## Control of the in-plane stress of ZrO2 (Pca2_1) through the biaxial strain in the (010) plane

This section determines the biaxial strain in the (010) plane at which ZrO2 (Pca2_1) has an in-plane stress of -8.83 GPa, to within 1.00 GPa, using HSE06 calculations in VASP. I could run the calculations only at the following settings: -3, -1.5, +1.5 and +3 %.

A first run at -1.5 % resulted in -6.32 GPa. It is known that more stretching needs more tensile stress. Because the current value was too high, this pointed to -3 % as the next setting, and the run there gave -12.81 GPa. This search found no suitable setting. For the neighbouring settings -3 % and -1.5 %, the results lie on either side of -8.83 GPa, each outside the tolerance. I take -1.5 %, at -6.32 GPa, as the closest, and linear interpolation suggests about -2.1 %.